For Al2In2SbN3 (P3m1), the pressure is varied until the volume per atom comes to 15.818 Å³ within 0.020 Å³, with each run calculated by LDA in CP2K. Runs are possible only at the following settings: 0, 0.5, 1 and 2 GPa.

Starting at 0 GPa, the calculation gives 16.012 Å³.

The value so far is too high. Because pressure lowers the volume per atom, the next run uses 0.5 GPa, which gives 15.905 Å³.

Following a linear estimate from the last two results, the target lies near 0.91 GPa, so the next run is at 1 GPa. It gives 15.806 Å³.

Being within the tolerance, this result concludes the search.